Finding the biaxial strain in the (001) plane that gives NiRu3 (Pmm2) a chosen density

For NiRu3 (Pmm2), we search for the biaxial strain in the (001) plane at which the density equals 11.452 g/cm³ within 0.020 g/cm³. All runs use rev-vdW-DF2 in CP2K. The set of possible settings consists of -1.5, -0.75, 0, +0.75 and +1.5 % and nothing in between.

The first run, at 0 %, gives 11.549 g/cm³. We know that stretching a crystal usually lowers its density. With the current value too high, this points to +1.5 %, which yields 11.333 g/cm³. A straight line through the last two runs reaches the target at about +0.67 %. The nearest available setting, +0.75 %, gives 11.442 g/cm³. That is close enough to the target 11.452 g/cm³, and the search ends. It takes three runs in total.